Selecting among crystals that contain lithium by band gap

The question here is which of 9 crystals that contain lithium has a band gap of 2.9 eV, within 0.1 eV, with the band gap calculated for one candidate at a time at the PBE0@PBE level in GPAW 26.7.0. Before these calculations, all structures were relaxed using PBE. Each candidate's mean atomic mass, known from the outset, is collected in the table that follows.

```
candidate,structure,mean atomic mass (u)
Sr3LiNbO6,R-3c,42
LiInSe2,Pna2_1,70
Li2ZnSiGeO6,P2,25
Li3AsO4,Pnma,20
KLiPdBr4,Pmmm,67
Li2ZrAlBO6,R3m,22
KLiTa2O6,Pmm2,50
NaLiTaNbSe6,R3,78
Li3Zn2SbO6,C2/m,31
```

Earlier results for crystals that contain lithium show that those with a higher mean atomic mass mostly have a smaller band gap, and this trend guided the choice of candidates.

Calculated first, NaLiTaNbSe6 has a band gap of 1.9 eV. Because the last value is too low, KLiPdBr4 is chosen next for its lower mean atomic mass of 67 u, yielding 3.0 eV. This crystal is therefore the one that was sought, and the search ended there.